# Matching a required phonon-limited resistivity at 300 K among crystals that contain scandium

Which of 13 crystals that contain scandium reaches a phonon-limited resistivity at 300 K of 48.9 μΩ cm, within 2.0 μΩ cm? Candidates are calculated one after another with PBEsol in the unnamed code.

Earlier calculations provide the following Drude plasma energies for the candidates.

| candidate | structure | Drude plasma energy (eV) |
|---|---|---|
| Sc2SeS | R-3m | 4.04 |
| ScSi2 | Cmcm | 5.38 |
| Sc3In | Cu3Au type | 3.18 |
| Sc3AlN | Pm-3m | 3.07 |
| ScAu2 | I4/mmm | 4.57 |
| ScTi5 | P-62m | 2.92 |
| Sc3AlO | Pm-3m | 3.71 |
| ScS | NiAs type | 4.03 |
| ScTe | NiAs type | 3.22 |
| Sc3InO | Pm-3m | 3.50 |
| Sc2ZnGa | P4/mmm | 3.73 |
| Sc2AsTe | R-3m | 3.88 |
| ScSi | Cmcm | 3.93 |

The choice is guided by earlier results for crystals that contain scandium: where the Drude plasma energy is higher, the phonon-limited resistivity at 300 K is mostly lower.

1. First run: Sc2ZnGa, giving 22.2 μΩ cm.
2. The result is below target. Next is ScTi5, with a lower Drude plasma energy of 2.92 eV, giving 65.1 μΩ cm.
3. Linear estimate: Drude plasma energy near 3.23 eV. The nearest remaining candidate, ScTe at 3.22 eV, gives 47.9 μΩ cm.

With this result inside the tolerance, this crystal is the answer. The search ends.